In this example we had 8 sheets that contain sulfur and wanted to find one with an electron affinity of 5.104 eV, within 0.070 eV. We calculated the electron affinity with r2SCAN+D3(BJ) in GPAW, one candidate at a time. As a first step, done beforehand, the crystal structures had been relaxed with PBE+D3(BJ). We began by looking up the band gap of each candidate, which earlier calculations had already provided. These values are collected here.

```
candidate	form	band gap (eV)
InS	parallel, S over In	1.8
Sb2S3	3 layers	0.5
CaBiS2F	single layer	1.0
GeSnSe2S2	single layer	0.5
Al2SeS	2 layers	2.1
GaS	4 layers	2.0
In2S3	single layer	1.4
GeSnS4	2 layers	1.1
```

Among sheets that contain sulfur, a larger band gap had mostly gone together with a smaller electron affinity in earlier results. This pattern helped us decide which candidate to try. We began with CaBiS2F and obtained an electron affinity of 4.040 eV. This was too low, so next we chose a crystal with a smaller band gap: Sb2S3, whose band gap is 0.5 eV. It gave 5.074 eV. That was close enough, and we had found the crystal we were after.